At which biaxial strain in the (100) plane does the minimum direct gap of Al8Te2Se3S3 (Cm) come to 1.03 eV, within 0.02 eV? We settle this by calculations with LDA in GPAW. Before these calculations, all structures were relaxed with r2SCAN+D3(BJ). Calculations are available only at the following settings: -2.25, -1.5, -0.75 and 0 %.

A first calculation at 0 % yields 1.26 eV. Starting at the limit of the range, the first run gave too high a value. The remaining settings all lie on one side of it. Of these, -0.75 % comes next. Its run gives 1.15 eV. The last two runs, joined by a straight line, suggest about -1.57 %. We therefore try -1.5 %, the nearest available setting, which gives 1.04 eV. The result lies within the tolerance of the target value, so no further runs are needed.